## Finding, among crystals of space group P-3m1, a crystal that meets a required volume per atom

We seek, among 10 crystals of space group P-3m1, a crystal with a volume per atom of 13.07 Å³ to within 0.70 Å³. Each candidate is calculated in turn with PET-OMAD-S, using UPET.

The candidates are listed below together with their mean atomic mass, which is known already.

```
candidate   mean atomic mass (u)
Ti3Mo3P4C2                  48.3
Ba2SrHg3                   160.7
Ta5VC6                      85.6
RuMo                        98.5
SiSn                        73.4
ZrTi2C3                     37.2
Ga5InN6                     45.6
Hf2SN2                      83.4
CaCd2Sb2                   101.7
Sr2CaO3                     43.9
```

In earlier results for crystals of space group P-3m1, the mean atomic mass and the volume per atom have mostly risen together, so that a higher mean atomic mass points to a larger volume per atom. This serves as a guide for the search.

1. The first candidate is CaCd2Sb2, whose volume per atom comes out as 27.83 Å³.
2. This is too high, so a crystal with a lower mean atomic mass comes next: ZrTi2C3, whose mean atomic mass is 37.2 u. It gives 10.85 Å³.
3. A straight line through the last two results puts the target at a mean atomic mass of about 45.6 u. Of the candidates left, Ga5InN6 comes nearest, with 45.6 u, and it gives 9.94 Å³.
4. The result for Ga5InN6 has moved away from the target, against the rule of thumb, so the mean atomic mass cannot be all that counts. The search nevertheless goes on. As the last result is too low, we move to SiSn, whose mean atomic mass is higher at 73.4 u, and obtain 26.46 Å³.
5. The last two results, read as a straight line, place the target at a mean atomic mass of about 50.9 u. This points to Ti3Mo3P4C2, the nearest of the remaining candidates at 48.3 u, which gives 12.96 Å³.

That agrees with 13.07 Å³ within the tolerance, so this crystal is the one we were looking for.